The question here is which pressure brings the minimum direct gap of Zn2SeS (R3m) to 1.648 eV, within 0.007 eV. We answer it with PBE+D3 calculations in VASP. The atomic positions and cell shapes come from an earlier relaxation with PBEsol. Only 0, 1, 2 and 3 GPa are available as settings for the runs.

A first calculation at 0 GPa yields 1.554 eV. The opening run sat at one end of the range of settings, and its value was too low. With only one direction left to explore, we move to 1 GPa, which produces 1.605 eV. A linear estimate from the last two runs points to about 1.8 GPa. The nearest setting we can use is 2 GPa, and it gives 1.653 eV. With this result inside the tolerance, the search is complete after three runs.

All of the runs mentioned so far are collected below, in the order they were done.

```
pressure (GPa),minimum direct gap (eV)
0,1.554
1,1.605
2,1.653
```